## Finding the biaxial strain in the (0001) plane that gives LaLuSc2O6 (P-3m1) the wanted volume per atom

We look for the biaxial strain in the (0001) plane that gives LaLuSc2O6 (P-3m1) a volume per atom of 14.45 Å³, within 0.01 Å³, using CHGNet 0.3.0 calculations in the chgnet package. You may choose from -0.5, 0, +0.5 and +1 %, and no other settings are possible.

The first run, at 0 %, gives 14.36 Å³. So far the result is too low, and it is known that stretching a crystal usually gives it more volume. The search therefore continues with +1 % and obtains 14.46 Å³. With this, the result is within the tolerance and we stop after two runs.